Finding a crystal with the right volume per atom among crystals that contain rubidium

Let's find a crystal among 14 crystals that contain rubidium whose volume per atom is 11.641 Å³, within 1.000 Å³. We run VASP with PBEsol on one candidate at a time.

To guide the choice we have the mean atomic mass for all candidates, as listed here.

```
candidate	mean atomic mass (u)
Cs2Rb2Au7Sn2 (R3m)	158
RbMgBO3 (P6_3/mmc)	28
Rb2CdI3Cl (Immm)	100
Rb8SiGeO8 (P1)	51
Rb2KBiF6 (Fm-3m)	53
RbGeCl3 (P2_1/m)	53
CsRbAgAuCl6 (F-43m)	74
CsRbLiInCl6 (F-43m)	55
Rb2NbBiO6 (Fm-3m)	57
Rb4SrMgZn2F12 (I4/mmm)	41
RbBa4Sb3O (I4/mcm)	113
RbAlH8N4 (P4/n)	13
RbMnBi (P4/nmm)	116
CsRbSnF6 (P3m1)	50
```

To choose the next candidate, we lean on earlier results for crystals that contain rubidium, which show that those with a higher mean atomic mass mostly have a larger volume per atom.

1. Our first choice is RbGeCl3, and we get 30.172 Å³.
2. The result exceeds the target, so a lower mean atomic mass is needed. RbAlH8N4 has 13 u and gives 9.449 Å³.
3. A straight line through the last two results puts the target at a mean atomic mass of about 17 u. Of the crystals left, RbMgBO3 comes closest with 28 u, and it gives 11.559 Å³.

That settles it: this is the crystal we were looking for, found after three runs.